## Determination of the biaxial strain in the (010) plane at which Cd3Pd3Sb2 (Pm) attains a target volume per atom

We searched for the biaxial strain in the (010) plane that brought the volume per atom of Cd3Pd3Sb2 (Pm) to 19.469 Å³, within 0.020 Å³, using PBEsol calculations performed with VASP 6.6.1. The grid of settings comprised 0, +1, +2 and +3 % only.

The first run, at 0 %, gave 19.208 Å³. The result was too low. It is known that stretching a crystal usually gives it more volume. The search therefore moved to +1 %, and this run gave 19.337 Å³. According to a linear estimate based on the last two runs, the target lay at about +2.0 %. The next run was therefore made at +2 %, giving 19.459 Å³. This was within the tolerance, and the search ended.

In the order of execution, the runs described in this section were as follows.

| strain (%) | volume per atom (Å³) |
|---|---|
| 0 | 19.208 |
| 1 | 19.337 |
| 2 | 19.459 |